At which thickness of a film with (001) faces does the minimum direct gap of Ag2SeO4 (Fddd) reach 3.541 eV, within 0.010 eV? We answer this with HISS calculations in the unnamed code. These calculations start from structures relaxed with HSE06. The accessible settings are restricted to 6.3, 9.4, 12.5 and 15.7 Å.

The search begins at 6.3 Å, with a result of 4.042 eV. The first run used a setting at one end of the available range and gave a value above the target, so only settings on one side remain. The next run, at 9.4 Å, gives 3.541 eV. This lies within the tolerance, and the search ends after two runs.